For HfTi3Si3Ge (Pm), the biaxial strain in the (010) plane required for a density of 6.16 g/cm³ within 0.01 g/cm³ is located by successive PBE runs in CP2K 2026.2. Calculations are available only at the following settings: 0, +1.2, +2.4 and +3.6 %.

Starting at 0 %, the calculation returns 6.25 g/cm³. The current value is too high. Since stretching a crystal usually lowers its density, the next run uses +1.2 % and gives 6.16 g/cm³. With this result inside the tolerance, the search concludes after two runs.